We seek the biaxial strain in the (110) plane at which GeO2 (rutile) has a lattice thermal conductivity at 300 K of 33 W/(m K), within 1 W/(m K). The answer comes from PBEsol calculations in Quantum ESPRESSO. We can compute results at 0, +0.5, +1 and +1.5 %, and at no other setting.

The first run, at 0 %, gives 40 W/(m K).

The search started from an extreme setting. That run gave a value that was too high. All remaining settings therefore lie on one side. The next choice was +0.5 %, which gave 36 W/(m K).

A straight line through the last two runs reaches the target at about +0.88 %. The nearest available setting is +1 %. It gives 33 W/(m K).

This is close enough to the target of 33 W/(m K). The search stops here.

The following table gives every run, in the order of calculation.

| strain (%) | lattice thermal conductivity at 300 K (W/(m K)) |
|---|---|
| 0 | 40 |
| 0.5 | 36 |
| 1 | 33 |